Locating the biaxial strain in the (001) plane at which Al10Co3PtRh (Pm) reaches a target density

Target: a density of 5.14 g/cm³ for Al10Co3PtRh (Pm), within 0.01 g/cm³. Variable: biaxial strain in the (001) plane. Method: PBEsol in the unnamed code. Runs are available only at 0, +0.75, +1.5 and +2.25 %.

First run, at 0 %: 5.30 g/cm³. The result so far is too high, and stretching a crystal usually lowers its density. This points to +0.75 %, which gives 5.25 g/cm³. The last two runs, joined by a straight line, put the target near +2.40 %. The run at +2.25 %, the closest setting available, gives 5.14 g/cm³. The target was 5.14 g/cm³. This result is within tolerance, and the search stops here.